This entry searches 9 crystals that contain copper for a density of states at the Fermi level of 0.34 states/eV per atom, within 0.02 states/eV per atom. Each candidate is calculated in turn with PBEsol in the unnamed plane-wave code.

Below is the volume per atom for every candidate. These values were calculated earlier.

| candidate | volume per atom (Å³) |
|---|---|
| GdCu5 (P6/mmm) | 14.401 |
| LaCu5 (P6/mmm) | 15.156 |
| VNiCu (Imm2) | 11.359 |
| NiCu (WC type) | 10.778 |
| InCuAgPd (F-43m) | 15.669 |
| CoCuSi4 (R-3m) | 13.339 |
| MgCuO2 (P-6m2) | 10.799 |
| CuRh (WC type) | 12.701 |
| Al3Cu (I4/mmm) | 14.760 |

For crystals that contain copper, the density of states at the Fermi level mostly falls as the volume per atom rises. Earlier results show this. The choice of the next candidate follows it.

The first candidate is LaCu5. Its density of states at the Fermi level comes out at 0.64 states/eV per atom. The result is above the target. The next candidate should have a larger volume per atom. InCuAgPd, at 15.669 Å³, gives 0.33 states/eV per atom. This crystal is the match. The search took two runs.